Which of 13 films with (010) faces has a net spin moment per atom of 2.1 μB, within 0.1 μB? The net spin moment per atom is calculated with LDA in SIESTA 5.4.2, one candidate at a time. The geometries come from an earlier relaxation with PBEsol.

The table lists the density of states near the Fermi level of every candidate, as known from earlier calculations.

| candidate | crystal structure | film | DOS within 0.2 eV of the Fermi level (states/eV per atom) |
|---|---|---|---|
| Co3PdPt2O6(010) | C2/m | 4.2 Å | 1.013 |
| MnCoP(010) | Pnma | 3.4 Å | 0.862 |
| NbMnP(010) | Pnma | 5.4 Å | 1.052 |
| RbCuBr3(010) | Pbcn | 18.3 Å | 0.718 |
| Fe2Sb3P(010) | – | 13 Å, P at the surface | 0.652 |
| MnFe2Ni3B6(010) | – | 9 Å, Mn at the surface | 0.450 |
| FeNiB(010) | Ima2 | 5.0 Å | 0.978 |
| Co3B(010) | Pnma | 9.8 Å | 1.254 |
| FeCo(010) | Cmme | 7.9 Å | 1.239 |
| CrSb2(010) | Pnnm | 6.8 Å | 0.715 |
| Li2VMoO4(010) | C2/m | 4.1 Å | 0.336 |
| Fe3Te4S2(010) | – | 9 Å, S at the surface | 0.687 |
| TaCrN2(010) | Cm | 6.2 Å | 0.580 |

Among films with (010) faces, a higher density of states near the Fermi level has mostly gone with a larger net spin moment per atom in earlier results, and the choice follows this. First: Co3PdPt2O6(010), giving 0.3 μB. Below the target, so a higher density of states near the Fermi level is needed: FeCo(010), at 1.239 states/eV per atom, gives 2.1 μB. The result meets 2.1 μB within the tolerance, and this crystal is the one looked for.